My target is a density of 7.03 g/cm³ for TaNb3Se8 (P2/m), with a tolerance of 0.01 g/cm³. I vary the strain along [100] under uniaxial stress and calculate each setting with PBEsol in the unnamed code. I have set up calculations at -1.5, -0.75, 0, +0.75 and +1.5 % only. Settings between these values are not possible.

I started at 0 %, which gives 7.09 g/cm³. The value so far was too high. Since stretching a crystal usually lowers its density, I moved to +0.75 %, on the side this points to, and obtained 7.06 g/cm³. On a linear estimate through the last two runs, the target lies at about +1.50 %. I used +1.5 %, the nearest available, and obtained 7.03 g/cm³. This is within the tolerance, so I stopped the search after three runs.

For reference, here are the runs from this report in the order in which I carried them out.

| strain (%) | density (g/cm³) |
|---|---|
| 0 | 7.09 |
| 0.75 | 7.06 |
| 1.5 | 7.03 |